Finding the share of P replaced by As at which Al5InP6 (Cm) reaches a target density

The aim of this numerical experiment is to find the share of P replaced by As at which the density of Al5InP6 (Cm) reaches 4.11 g/cm³, within 0.06 g/cm³, using MACE-MPA-0+D3(BJ) calculations in MACE. The setup permits computations at 0, 33.3, 50, 83.3 and 100 %, and no further settings are included in the series.

The search opens with a run at 33.3 %, which gives 3.32 g/cm³. The first value is below the target, and to learn which direction to take, we perform a second run at 83.3 %, where the result is 3.92 g/cm³. A linear estimate based on the two latest runs puts the target near 99 %. Running at 100 %, the nearest available setting, we obtain 4.11 g/cm³. The target of 4.11 g/cm³ is thus met within the tolerance, which concludes the search.